### Finding a suitable volume per atom among crystals that contain magnesium

The aim is to find, among 9 crystals that contain magnesium, a crystal whose volume per atom is 19.92 Å³ to within 0.90 Å³. Candidates were calculated one after another using revPBE in SIESTA 5.4.2. The mean atomic mass is available for all candidates and is tabulated here.

```json
[
  {"candidate": "Mg2Zn (R32)", "mean atomic mass (u)": 38},
  {"candidate": "MgHgPb3Te5 (R3m)", "mean atomic mass (u)": 148},
  {"candidate": "Mg2SeS (Pmn2_1)", "mean atomic mass (u)": 40},
  {"candidate": "MgF2 (P4_2/mnm)", "mean atomic mass (u)": 21},
  {"candidate": "MgSiO3 (C2/m)", "mean atomic mass (u)": 20},
  {"candidate": "MgNiH3 (cubic perovskite)", "mean atomic mass (u)": 17},
  {"candidate": "Mg2Hg2TeSe3 (Cm)", "mean atomic mass (u)": 102},
  {"candidate": "Mg8Ge3Sn (Pm-3m)", "mean atomic mass (u)": 44},
  {"candidate": "Mg3ZnCd2O6 (C2/m)", "mean atomic mass (u)": 38}
]
```

Within crystals that contain magnesium, the mean atomic mass and the volume per atom have mostly risen together in earlier results, those with a higher mean atomic mass having a larger volume per atom. The next candidate is chosen accordingly.

The first candidate is Mg2SeS, whose volume per atom comes out as 26.19 Å³. To lower the result, a candidate with a lower mean atomic mass is needed. MgNiH3, at 17 u, gives 7.64 Å³. The next candidate is Mg2Zn, selected for its higher mean atomic mass of 38 u, since the previous value was too low. Its result is 19.81 Å³. This crystal meets the target within the tolerance and is the one sought.